We search 14 crystals that contain niobium for one with a shear modulus of 105.8 GPa, within 6.0 GPa. Each candidate is calculated separately with PET-OMAD-S in UPET. The table lists the mean nearest-neighbour distance of each candidate from earlier calculations.

```
candidate	structure	mean nearest-neighbour distance (Å)
Nb2FeRuSb2	P-4m2	2.5821
ScNbGe4	F222	2.6773
NbMoSi4	Cmme	2.6179
Nb3Ru2N5	R-3m	2.1288
Ta2Nb2TeC2S	Pmn2_1	2.3635
NbGaTe2	P-3m1	2.8945
Ta2NbN3	P-6m2	2.2096
NbGa3	I4/mmm	2.6685
TiTaNb2Al8	Cm	2.7014
Nb2Ge2SnC	I-4m2	2.3463
TaNbMo4P6	Cm	2.4498
NbP	rock salt	2.5158
Nb4C3N2	C2/m	2.1335
NbW3	P4/mmm	2.7551
```

Earlier results for crystals that contain niobium show that a larger mean nearest-neighbour distance mostly goes with a lower shear modulus. This guides the choice.

1. For NbGaTe2, the first candidate, the shear modulus is 15.7 GPa.
2. Below target. TaNbMo4P6 has a smaller mean nearest-neighbour distance, 2.4498 Å, and gives 109.3 GPa.

This is the crystal we wanted. We stop here.